**Finding the pressure that gives ZrPbAsN (P3m1) a chosen Fermi velocity**

Our task is to find the pressure at which ZrPbAsN (P3m1) has a Fermi velocity of 7.16 ×10⁵ m/s, within 0.02 ×10⁵ m/s. Calculations with PBE, run in GPAW 26.7.0, will answer it. Before these calculations, the structures were relaxed with a different method, rev-vdW-DF2. We can carry out runs at 0, 1, 2 and 4 GPa and at no other settings.

We begin at 0 GPa and obtain 6.93 ×10⁵ m/s. Starting at an end of the range gave a value that was too low. That leaves a single direction to search in, and the next choice is 2 GPa. It yields 7.16 ×10⁵ m/s. This meets the tolerance, and no further runs are needed.